Target: a volume per atom of 16.383 Å³ for HfRu (CsCl type), to within 0.030 Å³, by varying the biaxial strain in the (110) plane. Calculations were done with PBEsol in SIESTA 5.4.2. Calculations can only be run at the following settings: -3, -2, -1 and 0 %.

Starting at 0 %, we obtain 16.552 Å³. Because stretching a crystal usually gives it more volume, a result that is too high calls for a move towards −1 %. That run gives 16.364 Å³. That is within the tolerance of the target, so the search stops here.